## A search among films that contain gallium for a given ionisation energy

Which of 13 films that contain gallium has an ionisation energy of 6.835 eV, to within 0.030 eV? To answer this, candidates are calculated one after another with PBE, using VASP.

The table below records the mean nearest-neighbour distance of the candidates, taken from earlier calculations.

| candidate | crystal structure | film | mean nearest-neighbour distance (Å) |
|---|---|---|---|
| GaAlSb2(11-20) | P3m1 | 4.4 Å | 2.642 |
| Al3Ga2Sb4As(11-20) | R3m | 4.3 Å | 2.579 |
| AlGaIn2Sb4(010) | Cm | 9.1 Å | 2.734 |
| GaCuSeS(11-20) | P3m1 | 5.9 Å | 2.326 |
| Al2Ga3P5(11-20) | R3m | 5.8 Å | 2.357 |
| AlGaSbP(11-20) | – | 8 Å, Sb at the surface | 2.436 |
| GaAl3N4(010) | Cm | 6.3 Å | 1.839 |
| Al2GaAs3(100) | – | 8 Å, As at the surface | 2.463 |
| Ga5Sb3As2(11-20) | R3m | 4.3 Å | 2.542 |
| GaAlAs2(11-20) | – | 10 Å, As at the surface | 2.470 |
| Ga2Ge2O7(001) | C2/c | 4.6 Å | 1.773 |
| Ga2InN3(010) | Cm | 10.0 Å | 1.965 |
| Al4Ga2As3P3(100) | – | 8 Å, P at the surface | 2.395 |

Among films that contain gallium, earlier results indicate that a larger mean nearest-neighbour distance mostly goes with a lower ionisation energy. The selection of candidates is guided accordingly.

The search started from Al3Ga2Sb4As(11-20), for which the calculated ionisation energy is 5.078 eV. The last result is too low, so a crystal with a smaller mean nearest-neighbour distance was taken next: Ga2Ge2O7(001), with a mean nearest-neighbour distance of 1.773 Å. It gave 6.855 eV. This crystal is therefore the one sought, and the search is concluded after two runs.